Target: an effective electron mass of 0.46 mₑ, within 0.01 mₑ, for HfSi2GeO8 (Imm2). Setting varied: pressure. Method: AM05 in SIESTA. Before these calculations, all structures had been relaxed with PBEsol. No setting other than 0, 5, 10 and 20 GPa can be run.

The first run, at 10 GPa, gives 0.41 mₑ. One run cannot show the direction for a value below the target. A run at 0 GPa is added and gives 0.37 mₑ. By a linear estimate the target lies at about 22.5 GPa. The run at 20 GPa, the nearest setting, gives 0.46 mₑ. That result meets the target of 0.46 mₑ within the tolerance. The search stops after three runs.